The task: find the biaxial strain in the (100) plane at which the effective electron mass of CsLuS2O8 (C2/m) comes to 0.56 mₑ, within 0.01 mₑ. The runs use PBE+D3(BJ) in CP2K 2026.2. We may pick from 0, +0.5, +1 and +1.5 %. No other setting can be run.

The first run, at 0 %, gives 0.73 mₑ.

Because the first run sat at the end of the range and came out too high, only one side can be searched. +0.5 % is tried next. It yields 0.65 mₑ.

Draw a straight line through the last two results. It hits the target at about +1.06 %. We run the nearest setting, +1 %, and get 0.60 mₑ.

A straight line through the last two runs reaches the target near +1.40 %. The closest available setting is +1.5 %. It gives 0.56 mₑ.

It meets the tolerance. In total the search took four runs.